Which of 13 crystals of space group I-4 had a Young's modulus of 200.06 GPa, within 6.00 GPa? To find out, we calculated the Young's modulus of one candidate at a time, using PBEsol in the unnamed plane-wave code.

The following table shows the volume per atom for each candidate, taken from earlier calculations.

| candidate | volume per atom (Å³) |
|---|---|
| CdCuAgSiS4 | 20.00 |
| Cd4HgSe5 | 28.27 |
| Zn2GePbP4 | 21.53 |
| LiGaSnS4 | 22.78 |
| Al4GaP5 | 20.40 |
| Cd2SiGeN4 | 12.32 |
| HfZnCu2Se4 | 22.36 |
| Cd4HgTe5 | 34.22 |
| Al5Sb4As | 27.78 |
| Cd4HgS5 | 24.83 |
| MnAlCdAgO4 | 13.35 |
| CuAgHgSiTe4 | 28.86 |
| CaIn2Te4 | 34.75 |

Among crystals of space group I-4, a larger volume per atom had mostly gone together with a lower Young's modulus in earlier results. This pattern helped us decide which candidate to try.

We started with LiGaSnS4. Its Young's modulus was 39.05 GPa.

We were below the target. Following the rule of thumb, we tried Cd2SiGeN4, whose volume per atom of 12.32 Å³ is smaller. The result was 208.74 GPa.

Using a linear estimate from the last two results, we expected the target at a volume per atom of about 12.86 Å³. Among the remaining candidates, MnAlCdAgO4 was nearest, at 13.35 Å³. It gave 43.17 GPa.

This search did not find a crystal, and it is worth seeing why it stopped. The results so far, read through the search rule, placed the wanted volume per atom between 12.32 Å³ and 13.35 Å³, and no untried candidate lay in that range. The closest one was Cd2SiGeN4, with 208.74 GPa. In total the search took three runs.